Using PBEsol in VASP 6.6.1, we will search for the pressure at which the electronic permittivity of CaS (rock salt) comes to 5.237, allowing a deviation of 0.009. You cannot pick any value you like here. Runs are possible at 0, 1, 2 and 4 GPa, and at no other settings.

To begin, a run at 0 GPa yields 5.211.

Because we started at an extreme setting and the result was too low, there is only one direction left to go. Next comes 1 GPa, which gives 5.255. The search ends without a match. The target of 5.237 lies between the results for 0 GPa and 1 GPa, which are neighbouring settings, but neither result is within the tolerance. The closer one is 1 GPa, with 5.255. A straight line between the two results reaches the target at about 0.6 GPa.